### Selecting one of the films that contain carbon by its electron affinity

Goal: an electron affinity of 2.72 eV, within 0.10 eV. Candidates: 11 films that contain carbon. Method: PBEsol in VASP 6.6.1, one candidate per run.

From earlier calculations, the band gap of each candidate is known:

| candidate | crystal structure | film | band gap (eV) |
|---|---|---|---|
| Al2CS(11-20) | R3m | 3.4 Å | 1.80 |
| CO2(0001) | P3_221 | 6.1 Å | 5.01 |
| TaSi2C3(11-20) | P3m1 | 6.3 Å | 0.22 |
| BC2N(110) | P222_1 | 10.2 Å | 0.28 |
| Li2CN2(100) | I4/mmm | 7.3 Å | 3.64 |
| Al2CO(11-20) | P-6m2 | 8.6 Å | 2.26 |
| ScAlTeC(11-20) | R3m | 7.6 Å | 0.66 |
| LaCN2Cl(010) | P2_1/m | 8.0 Å | 3.26 |
| Y2H2C(11-20) | P-3m1 | 3.6 Å | 0.83 |
| GeSnPbC(11-20) | R3m | 4.1 Å | 0.54 |
| TiSiC2(10-10) | P6_3mc | 8.4 Å | 0.63 |

Earlier results for films that contain carbon show that a larger band gap mostly goes with a smaller electron affinity. This guides the choice.

We calculate TiSiC2(10-10) first. It gives 4.39 eV.

The result is above the target. Next: a crystal with a larger band gap, namely LaCN2Cl(010) (3.26 eV). Result: 2.34 eV.

From a straight line through the two most recent points, a band gap of about 2.77 eV is expected to meet the target. Among those left, Al2CO(11-20) (2.26 eV) is nearest, and its result is 2.92 eV.

Result: no match. By the search rule and the data so far, the band gap should lie between 2.26 eV and 3.26 eV. The remaining candidates all fall outside this range. Closest result: Al2CO(11-20), with 2.92 eV.